Target minimum direct gap of ScAlN2 (Pna2_1): determination of the thickness of a film with (010) faces

At which thickness of a film with (010) faces does the minimum direct gap of ScAlN2 (Pna2_1) reach 3.03 eV, within 0.01 eV? Calculations with r2SCAN in the unnamed plane-wave code answer this. Calculations are available only at 3.4, 6.8, 10.3 and 13.7 Å.

The search begins at 3.4 Å, giving 2.49 eV. With the first run at an extreme setting giving too low a value, the search can continue on one side only. It continues with 6.8 Å, which gives 2.96 eV. The last step fell short in the right direction, so 13.7 Å, further on, comes next: 3.06 eV. The results at 6.8 Å and 13.7 Å bracket the target. A run at 10.3 Å, between them, gives 3.03 eV. The result is within the tolerance, so the search stops here, after four runs.